### Tuning of Si2SnC (Pmm2) toward a target density by means of the pressure

The pressure at which the density of Si2SnC (Pmm2) reaches 4.459 g/cm³, within 0.030 g/cm³, is determined from calculations with PET-OMat-S in UPET. The set of settings for which runs are possible is limited to 0, 1.5, 3 and 4.5 GPa.

A first run at 4.5 GPa gives 4.692 g/cm³.

It is known that pressure raises the density. With the value so far too high, 1.5 GPa was therefore calculated next, giving 4.407 g/cm³.

The target is bracketed by the runs at 1.5 GPa and 4.5 GPa. A calculation at 3 GPa, between the two, gives 4.551 g/cm³.

The search was ended without a match. Although 4.459 g/cm³ lies between the results of 1.5 GPa and 3 GPa, adjacent in the set of available settings, both deviate by more than the tolerance. The nearest value, 4.407 g/cm³, was obtained with 1.5 GPa, and interpolation places the target at about 2.0 GPa.